**Finding the pressure that gives SrZrFe4 (F-43m) the wanted mean nearest-neighbour distance**

We want to find the pressure at which SrZrFe4 (F-43m) has a mean nearest-neighbour distance of 2.6587 Å, within 0.0050 Å. The runs are done with MACE-MPA-0 in MACE 0.3.16. Keep in mind that calculations are available only at 0, 4, 8, 12 and 16 GPa, so the answer has to be one of these settings.

The calculation at 16 GPa comes out at 2.6101 Å. So far the result is too low. Recall that pressure usually brings the atoms closer together. Following that, we try 8 GPa next and obtain 2.6587 Å. This is within the tolerance, so the search stops here.